## Locating a specified effective electron mass among crystals of four elements

The task is to find which of 13 crystals of four elements has an effective electron mass of 0.212 mₑ, within 0.050 mₑ. The effective electron mass is calculated for one candidate at a time with r2SCAN in VASP.

The table below collects the band gap of all candidates, as obtained in earlier calculations.

```
candidate      structure  band gap (eV)
RbYSeO              Pmm2          1.198
Al5Ga2In3As10         Pm          1.033
BaAl2B2O7            R32          5.258
Be4CdSe2S3           R3m          2.539
Sc3Al3Ga2N8         Cmm2          3.085
CsScTl2F6           I4/m          4.500
TiSiGeO6              P2          4.742
ScCuSeS             Pmm2          1.353
Mg4TiSnO8          F-43m          3.720
Cs2InAgBr6         Fm-3m          0.732
CuAgC4N6            Amm2          2.635
ScInAg2S4            I-4          1.916
La2Y2Sc2O9          P3m1          3.282
```

Among crystals of four elements, a larger band gap mostly goes with a larger effective electron mass, according to earlier results. This guides the choice of candidates. For RbYSeO, the first candidate, the result is 0.412 mₑ. The result lies above the target. Next is Cs2InAgBr6, whose band gap of 0.732 eV is smaller, and the calculation gives 0.206 mₑ. With this value inside the tolerance, the crystal is the one sought, and the workflow finishes after two runs.